At which pressure does the volume per atom of TaC (rock salt) come to 10.84 Å³, within 0.02 Å³? I settle this with PBE calculations in CP2K. My calculations are restricted to the settings 0, 2.5, 5, 7.5 and 10 GPa, so I cannot evaluate any value in between.

The first run, at 0 GPa, gives 11.09 Å³. The result so far is too high. Since pressure lowers the volume per atom, I move to 2.5 GPa, which gives 11.01 Å³. Drawing a straight line through the last two runs puts the target at roughly 7.8 GPa. I take 7.5 GPa, the nearest available, and get 10.85 Å³. With this the target is met, and I close the search after three runs.